## Selecting a crystal by density of states near the Fermi level among crystals that contain indium

This search looks among 10 crystals that contain indium for a density of states near the Fermi level of 0.282 states/eV per atom, within 0.020 states/eV per atom, calculating one candidate at a time with revPBE in Quantum ESPRESSO 7.5. Before these calculations, all structures were relaxed with PBEsol. The mean atomic mass of each candidate is already known and is listed below.

```
candidate,mean atomic mass (u)
InSn (CsCl type),117
InSn3 (Fm-3m),118
InSn (R-3m),117
In2O (Pn-3m),82
In2CdSnO6 (P-6m2),56
In3Sb2P (P3m1),103
InW3 (Fm-3m),167
AlInSbN (Pmm2),69
In2CuSnO6 (P-6m2),51
InBP2 (R3m),47
```

For crystals that contain indium, earlier results indicate that the density of states near the Fermi level is mostly higher where the mean atomic mass is higher, which informs the choice of candidate.

The search begins with InSn3, which gives 0.586 states/eV per atom.

AlInSbN follows, as its mean atomic mass of 69 u is lower and the last result was too high. The result is 0.285 states/eV per atom.

Here the result falls within the tolerance, identifying this crystal as the one looked for.